For GaInN2 (P3m1), the biaxial strain in the (11-20) plane giving a volume per atom of 13.435 Å³, with a tolerance of 0.050 Å³, was searched for. The calculations were carried out at the PET-OMAD-S level using UPET 0.3.1. Runs are available at -3, -1.5, 0, +1.5 and +3 % only.

The first run, at -3 %, gave 13.005 Å³.

A value that is too low has been obtained up to this point. Since stretching a crystal usually gives it more volume, the setting 0 % is selected next, and the result is 13.436 Å³.

The tolerance is met, and the search is concluded with two runs in total.

An exact value of 13.435 Å³ would, by interpolation between the runs, correspond to about -0.01 %.